### BaZnSeO (Pm): finding the biaxial strain in the (001) plane that gives the wanted band gap

This entry records a search over biaxial strain in the (001) plane for BaZnSeO (Pm). The target is a band gap of 0.86 eV, within 0.02 eV, and each run is a PBE calculation in the unnamed code. The available runs cover -3, -1.5, 0, +1.5 and +3 % and nothing in between.

The run at 0 % comes out at 0.97 eV.

That is too high, and one run does not tell me which way to go, so I try -1.5 % next. It gives 0.86 eV.

That is close enough, so no further runs were needed.